Using PBEsol in Quantum ESPRESSO, we searched for the biaxial strain in the (0001) plane that brings the minimum direct gap of In3BiO6 (R3) to 2.23 eV, with a tolerance of 0.01 eV. Only the settings -1, 0, +1 and +2 % were available for runs, and no values between them have been computed.

The search opened with a run at 0 %, which gave 2.30 eV. That was higher than wanted, but one run could not show which way to go, so we probed at +2 % as well and found 2.17 eV. A linear estimate from the latest two points places the target at roughly +1.1 %, and the run at the nearest setting, +1 %, returned 2.23 eV. The result matches the target of 2.23 eV within the tolerance, and with three runs made the search was finished.

The table below lists all runs described so far, in the order in which they were made.

| strain (%) | minimum direct gap (eV) |
|---|---|
| 0 | 2.30 |
| 2 | 2.17 |
| 1 | 2.23 |